We look among 17 crystals of three elements for a minimum direct gap of 1.66 eV, within 0.10 eV. The minimum direct gap is computed for a single candidate at a time, using PBE0 in PySCF. The structures themselves were not relaxed here. That was done before, with PBEsol. We already know the mean atomic mass of all candidates. Here it is.

| candidate | mean atomic mass (u) |
|---|---|
| VAlC2 (P6_3mc) | 25.5 |
| GaCuTe2 (I-42d) | 97.1 |
| ZnCdSe2 (P3m1) | 83.9 |
| LiInO2 (P6_3/mmc) | 38.4 |
| Ag2ICl (P3m1) | 94.5 |
| BaZrO3 (cubic perovskite) | 55.3 |
| Al2SbAs (P3m1) | 62.7 |
| GaAlSb2 (P-4m2) | 85.1 |
| ScGaN2 (P3m1) | 35.7 |
| YGaN2 (P3m1) | 46.7 |
| SnSiO4 (Cmmm) | 35.1 |
| ScAlN2 (P3m1) | 25.0 |
| Li2CuSb (F-43m) | 49.8 |
| B2PN (P3m1) | 16.7 |
| Al3SbAs2 (I-4m2) | 58.8 |
| CsSnI3 (cubic perovskite) | 126.5 |
| ScBN2 (P3m1) | 20.9 |

For crystals of three elements, earlier results point one way. When the mean atomic mass is higher, the minimum direct gap is mostly smaller. That helps decide which candidate to try.

YGaN2 comes first. It gives 2.96 eV.

To bring the value down, we need a higher mean atomic mass. ZnCdSe2 has 83.9 u and gives 2.20 eV.

That is too high. So the next crystal should have a higher mean atomic mass. We pick GaCuTe2, with 97.1 u. It gives 1.74 eV.

The result is within the tolerance of the target value. This crystal is the answer.